We determine, with LDA calculations in PySCF, the number of layers that brings the band gap of SnSeS (P3m1) to 0.44 eV within 0.03 eV. All calculations start from structures relaxed with PBE+D3(BJ). Calculations are available only at 1, 2, 3 and 4 layers.

The search begins at 1 layer, with a result of 0.83 eV.

Settings on only one side remain after the first run, at an extreme setting, returned a value that is too high. Running 3 layers next gives 0.46 eV. The result lies within the tolerance, so the search stops here.